Biaxial strain in the (110) plane needed for a chosen Debye temperature in SiC (zinc blende)

We look for the biaxial strain in the (110) plane at which SiC (zinc blende) has a Debye temperature of 1095.31 K. A deviation of up to 3.00 K is accepted. Each run is a PBEsol calculation with Quantum ESPRESSO. Only the settings 0, +1.5, +3 and +4.5 % are available for runs.

We start at 0 %. The result is 1146.73 K. The opening run used one end of the settings. Its value is above what we want. Only the settings on one side can help now. With +3 %, the result is 1116.25 K. A straight line through the last two points hits the target near +5.1 %. Running at +4.5 %, the closest setting, gives 1096.42 K. The result falls within the tolerance. The search is done, with three runs in total.